### Finding the biaxial strain in the (001) plane at which MgZn2 (C2/c) reaches a target density

For MgZn2 (C2/c), the aim is to find the biaxial strain in the (001) plane at which the density comes to 5.34 g/cm³, within 0.01 g/cm³, using PBEsol calculations in Quantum ESPRESSO 7.5. Only the settings 0, +0.5, +1 and +1.5 % were available for the runs.

The first run, at +1 %, gives 5.31 g/cm³. It is known that stretching a crystal usually lowers its density. With the present value too low, the next run therefore uses 0 %, which yields 5.37 g/cm³. Drawing a straight line through the last two results puts the target at about +0.50 %, so the next run is at +0.5 %, the nearest setting available. It gives 5.34 g/cm³. With this value inside the tolerance, the search is complete after three runs.